## A crystal with the wanted band gap among crystals that contain zinc

The target was a band gap of 1.684 eV, within 0.100 eV. The candidates were 10 crystals that contain zinc. I calculated one at a time, with mBJ in VASP. I didn't relax the structures with the method used here. They had been relaxed with PBE beforehand.

Each candidate's mean atomic mass was already available:

| candidate | mean atomic mass (u) |
|---|---|
| Mg3ZnSeS3 (Amm2) | 39.2 |
| Zn3CdSe4 (P3m1) | 78.1 |
| Zn2Al3GaO8 (Cm) | 29.2 |
| ZnPbAsP (I2_12_12_1) | 94.6 |
| Zn2TeS (P-4m2) | 72.6 |
| HfZnCdGeO6 (R3) | 52.5 |
| Mg2ZnO3 (Immm) | 27.0 |
| MgZr2ZnO6 (R3) | 36.8 |
| ZnSiO3 (Imm2) | 28.3 |
| Mg2Zn3O5 (R3m) | 32.5 |

For crystals that contain zinc, earlier results show a clear trend. A higher mean atomic mass usually means a smaller band gap. So I picked candidates with that in mind.

1. MgZr2ZnO6 came first, with a result of 5.242 eV.
2. That is too high, so I picked a crystal with a higher mean atomic mass: ZnPbAsP, at 94.6 u. It gave 0.000 eV.
3. A straight line through the two latest results hits the target at a mean atomic mass of about 76.0 u. The best match left is Zn3CdSe4, at 78.1 u, and it gave 2.185 eV.

The search came up empty after three runs. For a target of 1.684 eV, the results and the search rule say the mean atomic mass should lie between 78.1 u and 94.6 u. No untried candidate does. Zn3CdSe4 was the closest, at 2.185 eV.